# Matching a wanted bulk modulus within crystals of four elements: a computational search

Using the unnamed code with r2SCAN, we calculate the bulk modulus of 11 crystals of four elements, one at a time, until one reaches 72.18 GPa within 8.00 GPa.

We start from the volume per atom of the candidates, as found in earlier calculations.

| candidate | volume per atom (Å³) |
|---|---|
| BaLaTi2O6 (Fm-3m) | 12.45 |
| In6SbAs4P (Cm) | 29.03 |
| ZnAlPSe (R3m) | 21.48 |
| TiTaMoP3 (P3m1) | 15.18 |
| Hf2NbCN2 (P-3m1) | 11.59 |
| ZrHfCN (P3m1) | 12.33 |
| ZnCdCu2O4 (P4/mmm) | 10.46 |
| ScAl2InN4 (Pmmm) | 10.37 |
| Mn3Cd2Re3Ge4 (Cmmm) | 17.68 |
| FeCoRuGe (P3m1) | 12.49 |
| GeSnSeS3 (C2/m) | 22.55 |

In earlier results for crystals of four elements, candidates with a larger volume per atom were mostly those with a lower bulk modulus. This informs which one we try next.

The first candidate is ZrHfCN, with a bulk modulus of 244.72 GPa. To bring the value down, the search moves to a larger volume per atom and takes GeSnSeS3 (22.55 Å³), which gives 49.20 GPa. Drawing a straight line through the latest two results gives a volume per atom of about 21.35 Å³. We calculate ZnAlPSe (21.48 Å³) and obtain 77.51 GPa. This crystal is the one we were looking for, and the search ends here after three runs.